The task is to find the pressure that brings the band gap of SiO2 (Pa-3) to 4.59 eV, within 0.03 eV. Each run is a calculation with PBEsol in VASP 6.6.1. The choice of setting is limited. A run can be made at 0, 1.5, 3 and 6 GPa only.

The first setting is 0 GPa. It gives 4.35 eV.

The value from the first run is too low. That run used the outermost setting, so nothing lies further in that direction. We therefore turn to 1.5 GPa, and obtain 4.43 eV.

The value approached the target without reaching it. We therefore go on to 3 GPa, which yields 4.50 eV.

The last two runs define a straight line. It meets the target at roughly 4.9 GPa. The closest setting available is 6 GPa, with a result of 4.64 eV.

Neither 3 GPa nor 6 GPa gives a result within the tolerance, although the target of 4.59 eV lies between them. No other setting lies in between. The closest result is 4.64 eV, from 6 GPa. A straight line between the two points meets the target near 4.9 GPa.